Calculations with PBE, performed in VASP, are used to determine the pressure at which NiPdPt2Si4 (Pm) attains a volume per atom of 14.155 Å³, to within 0.070 Å³. The set of settings at which calculations were possible is limited to 0, 5, 10, 15 and 20 GPa.

At 20 GPa, the initial run yields 13.220 Å³. Given that the present result is too low, and given that pressure lowers the volume per atom, the appropriate next setting is 10 GPa. It gives 13.788 Å³. The last two results, joined by a straight line, indicate a setting of about 3.5 GPa. The next run uses the closest available value, 5 GPa, and gives 14.132 Å³. With this result inside the tolerance, the search is complete after three runs.